The task is to find the biaxial strain in the (0001) plane giving Zr5CdPb3 (P6_3/mcm) an in-plane stress of 1.687 GPa, to within 0.200 GPa. Runs are done with MACE-MPA-0 in MACE. At present, runs can be done only at -1, -0.5, +0.5 and +1 %.

At -1 %, the first run gives -2.584 GPa. It is known that more stretching needs more tensile stress. With the value too low, the next setting is -0.5 %, and it gives -1.255 GPa. A straight line through the last two runs reaches the target at about +0.61 %. The nearest available setting, +0.5 %, gives 1.173 GPa. Right direction, too short a step. We continue to +1 % and get 2.261 GPa. The search ends without a match. Between the neighbouring settings +0.5 % and +1 % the result crosses 1.687 GPa, but neither falls within tolerance. +0.5 % comes closest, with 1.173 GPa, and a straight line between the two gives about +0.74 %.